# Finding the pressure that gives HfRh3 (Cu3Au type) the wanted density of states near the Fermi level

Target: a density of states near the Fermi level of 0.779 states/eV per atom for HfRh3 (Cu3Au type), within 0.005 states/eV per atom, to be reached by adjusting the pressure. Runs use PBE in CP2K 2026.2. Before these runs, all structures were relaxed using PBEsol. We can run at 0, 5, 10, 15 and 20 GPa, nothing in between.

Starting at 0 GPa: 0.834 states/eV per atom. First run at an end of the range: too high. Remaining settings all lie on one side, and 5 GPa is next, with 0.807 states/eV per atom.

Following a straight line through the last two runs, about 10.2 GPa should hit the target. At 10 GPa, the nearest setting available, the result is 0.782 states/eV per atom. Target reached within the tolerance after three runs, so no further runs are needed.